# Finding the pressure that gives Ga6InAs7 (R3m) the volume per atom we want

Our goal here is a volume per atom of 23.745 Å³ for Ga6InAs7 (R3m), within 0.100 Å³. We vary the pressure and calculate each setting with MACE-MPA-0 in MACE. We can only run calculations at 0, 2, 4, 6 and 8 GPa, so those are the settings we have to work with.

At 6 GPa, our first calculation gives 22.610 Å³. Right now we are too low. Here the physics helps: pressure lowers the volume per atom. That points us to 2 GPa, which gives 23.762 Å³. Close enough: the result sits within the tolerance, so the search ends here. Interpolating between our runs, exactly 23.745 Å³ lies at about 2.06 GPa.